I ask which of 15 crystals that contain tellurium has an effective electron mass of 0.417 mₑ, within 0.020 mₑ, and calculate the effective electron mass for one candidate at a time with rev-vdW-DF2 in VASP. The band gap of each candidate is known from earlier calculations and is listed below.

| candidate | structure | band gap (eV) |
|---|---|---|
| Mo4Te4Se3S | Cm | 0.5 |
| W3MoTe8 | P-6m2 | 0.8 |
| Sb2TeO2 | R3m | 0.3 |
| Ge4SnTe4S | R3m | 0.6 |
| Ge3Te2Se | P3m1 | 0.6 |
| Ge2TeS | R3m | 0.6 |
| Mo4Te5Se3 | P3m1 | 0.5 |
| CuBiTeCl2 | Cmcm | 1.2 |
| SnBi4Te7 | P-3m1 | 0.3 |
| Zn4Te3Se | P4mm | 0.5 |
| Al2TeSe | P6_3mc | 0.9 |
| Sn8Te5S3 | Cm | 0.5 |
| Ga2TeS | R3m | 0.5 |
| Ge4Te2SeS | Cm | 0.4 |
| BiSbTe2Se | R3m | 0.3 |

For crystals that contain tellurium, earlier results show that a larger effective electron mass mostly comes with a larger band gap. This guides my choice among the candidates.

A first calculation, for Ga2TeS, gives an effective electron mass of 0.193 mₑ. To bring the value up I take Al2TeSe, whose band gap of 0.9 eV is larger. It yields 0.426 mₑ. With this result the crystal matches the target, and I stop.